Using PBE in VASP 6.6.1, we determine the strain along [100] under uniaxial stress at which TaNb2N3 (Amm2) attains a uniaxial stress of 5.006 GPa, to within 1.000 GPa. We compute this quantity only at -2, -1, +1 and +2 %.

At -2 %, the calculation yields -11.336 GPa. Because more stretching needs more tensile stress and the present value is too low, we choose -1 % as the next setting. It gives -5.564 GPa.

A straight line through the last two runs reaches the target at about +0.8 %. The nearest available setting, +1 %, gives 5.378 GPa. This run satisfies the tolerance and completes the search.